Search over pressure for a chosen density in Cs2NaBiF6 (Fm-3m)

Question: at which pressure does the density of Cs2NaBiF6 (Fm-3m) reach 5.66 g/cm³, within 0.08 g/cm³? Answered by calculations with PBE in the unnamed code. Only the following settings are open for runs: -2, -1, 0, 0.3, 0.7, 1.5, 3, 5, 7.5 and 10 GPa.

Initial setting 0 GPa. Result: 4.97 g/cm³.

Value too low at this point. Because pressure raises the density, the correction points toward 1.5 GPa. Run at 1.5 GPa: 5.20 g/cm³.

The last two runs, joined by a straight line, put the target near 4.50 GPa. At 5 GPa, the nearest setting, the result is 5.61 g/cm³.

That meets the target 5.66 g/cm³ within tolerance. Search stopped after three runs.

All runs described above are listed below in the order they were made.

| pressure (GPa) | density (g/cm³) |
|---|---|
| 0 | 4.97 |
| 1.5 | 5.20 |
| 5 | 5.61 |